**Setting the lattice parameter c of GaInSe2 (R3m) through the pressure**

The goal is a lattice parameter c of 24.00 Å for GaInSe2 (R3m), within 0.07 Å. We look for the pressure that gives it. The runs use SevenNet-0+D3(BJ) in SevenNet. Nothing between the listed points is computed. The available settings are 0, 2, 4 and 6 GPa.

We start at 0 GPa. The result is 24.73 Å. Right now we are too high. From physics, pressure usually shortens the lattice parameters. So the next run should use 2 GPa. That run gives 24.03 Å. This meets the target 24.00 Å within the tolerance. No more runs are needed.